## The mean nearest-neighbour distance of GeBi2Sb2Te7 (P-3m1) as a function of biaxial strain in the (0001) plane

We searched for the biaxial strain in the (0001) plane that brought the mean nearest-neighbour distance of GeBi2Sb2Te7 (P-3m1) to 3.0106 Å, to within 0.0020 Å, using LDA calculations in CP2K. Only a fixed set of settings was available for the simulations: -3.6, -2.4, -1.2 and 0 %.

The search began at 0 %, which gave 3.0223 Å. With the current value too high, the search drew on a basic fact: stretching a crystal usually moves its atoms apart. Following it, the next run was made at -1.2 % and gave 3.0097 Å.

With that, the target of 3.0106 Å was met, and the search stopped. Between the runs, the precise target of 3.0106 Å corresponded to roughly -1.11 %.